Finding the pressure that gives HfAlPd2 (Heusler) a target minimum optical phonon frequency

This brief looks for the pressure at which HfAlPd2 (Heusler) has a minimum optical phonon frequency of 105 cm⁻¹, to within 1 cm⁻¹. The calculations use PBEsol and are run with CP2K 2026.2. For reference, the available settings are 0, 4, 8 and 16 GPa, and no others.

We begin at 0 GPa, which gives 78 cm⁻¹. Since the first run already used the outermost setting and fell short, only one side of the range is left to try. With 4 GPa, the value comes out at 86 cm⁻¹.

From the last two runs, a linear estimate gives roughly 13.5 GPa. The next run is at 16 GPa, the nearest available setting, with a result of 105 cm⁻¹. This lies within the tolerance, so the search ends after three runs.